### How the biaxial strain in the (001) plane can be chosen to give BaHf2SnO6 (Pmm2) a required density

This section shows how the biaxial strain in the (001) plane needed for a density of 7.777 g/cm³ in BaHf2SnO6 (Pmm2) can be found by calculation. We accept a deviation of 0.010 g/cm³ and use MACE-MPA-0 in MACE 0.3.16. In the present case, a calculation can be run at -0.8, 0, +0.8 and +1.6 % only.

The first run, at +0.8 %, gives 7.857 g/cm³.

The current value is too high. From physics we expect the following: stretching a crystal usually lowers its density. Following this, we continue with +1.6 % and obtain 7.778 g/cm³. With this result the target is met within the tolerance. In total the search required two runs.